We search 10 crystals that contain nickel for a density of states near the Fermi level of 0.32 states/eV per atom, within 0.04 states/eV per atom, calculating one candidate at a time with WC in SIESTA. The structures we start from come out of an earlier relaxation with PBEsol, not with the method used here. For each candidate, the mean atomic mass is already known. Here it is:

<table>
<tr><th>candidate</th><th>structure</th><th>mean atomic mass (u)</th></tr>
<tr><td>Al3Ni2Au3</td><td>P4mm</td><td>98.66</td></tr>
<tr><td>CoNi2Pt</td><td>Cmmm</td><td>92.85</td></tr>
<tr><td>Ti3Al2Ni3</td><td>Pm</td><td>46.71</td></tr>
<tr><td>LuNi5</td><td>P6/mmm</td><td>78.07</td></tr>
<tr><td>MnNi</td><td>CsCl type</td><td>56.82</td></tr>
<tr><td>MnNi3Pt2</td><td>P4/mmm</td><td>103.53</td></tr>
<tr><td>NiSi</td><td>P2_13</td><td>43.39</td></tr>
<tr><td>NiB</td><td>Cmcm</td><td>34.75</td></tr>
<tr><td>CrNiSe2</td><td>P-3m1</td><td>67.16</td></tr>
<tr><td>NiAuO2</td><td>P-4m2</td><td>71.92</td></tr>
</table>

We lean on a trend from earlier results. In crystals that contain nickel, the ones with a higher mean atomic mass mostly show a higher density of states near the Fermi level, and that tells us where to look.

We start with CoNi2Pt, and its density of states near the Fermi level comes out at 1.36 states/eV per atom.

That is too high, so we pick a crystal with a lower mean atomic mass: NiB, at 34.75 u, which gives 0.28 states/eV per atom.

This crystal fits 0.32 states/eV per atom, and the search ends here after two runs.